# Screening crystals that contain scandium for a target longitudinal speed of sound

The goal is a longitudinal speed of sound of 3.8 km/s, with a tolerance of 0.1 km/s. We go through 9 crystals that contain scandium one at a time and calculate the longitudinal speed of sound with SevenNet-0 in SevenNet 0.13.0. Below, each candidate appears with its known mean atomic mass.

```
candidate    structure  mean atomic mass (u)
LuSc7Te            P-6                    69
ScNi2Ge2        I4/mmm                    62
LiSc2NbO6           Pm                    29
LuScSi2O7         C2/c                    35
ScAlCu2O4        P-3m1                    33
Sc3InN4           R-3m                    38
ScAlGaInS6          R3                    45
ScPt3       Cu3Au type                   158
YScSi2O7          C2/m                    27
```

Among crystals that contain scandium, a higher mean atomic mass mostly goes with a lower longitudinal speed of sound, according to earlier results. The search uses this to choose among the candidates. The first candidate is ScNi2Ge2, with a longitudinal speed of sound of 4.8 km/s. Since the value is too high, the next choice is LuSc7Te, with a higher mean atomic mass of 69 u. The calculation returns 4.2 km/s. This is too high, so the next candidate has a higher mean atomic mass: ScPt3, at 158 u. It gives 3.8 km/s. This result meets the target: ScPt3 gives 3.8 km/s, found after three runs.